CdTe (wurtzite) and the thickness of a film with (10-10) faces needed for a target band gap

At which thickness of a film with (10-10) faces does the band gap of CdTe (wurtzite) reach 1.9 eV, within 0.1 eV? Calculations with PBE+D3 in GPAW answer this. All calculations start from crystal structures that PBE has already relaxed. Each candidate setting must come from this list: 4, 8.1, 12.1 and 16.2 Å.

We start at 12.1 Å and obtain 1.2 eV. We are below the target but cannot yet tell which way to move, so the next run uses 8.1 Å and returns 1.4 eV. The direction is right, the distance not yet. At 4 Å, the value is 1.9 eV. That meets the target of 1.9 eV within the tolerance, so no further runs are needed.